The mean nearest-neighbour distance of CuInS2 (I-42d) is to be brought to 2.3671 Å, within 0.0009 Å, by adjusting the biaxial strain in the (001) plane. Each run is an r2SCAN calculation in the unnamed plane-wave code. The available runs are limited to the settings 0, +1, +2 and +3 %.

Starting at 0 %, one obtains 2.3557 Å. The search has so far produced a value that is too low. Because stretching a crystal usually moves its atoms apart, it proceeds to +2 %, where the result is 2.3670 Å. This falls within the tolerance of the target, so the search ends.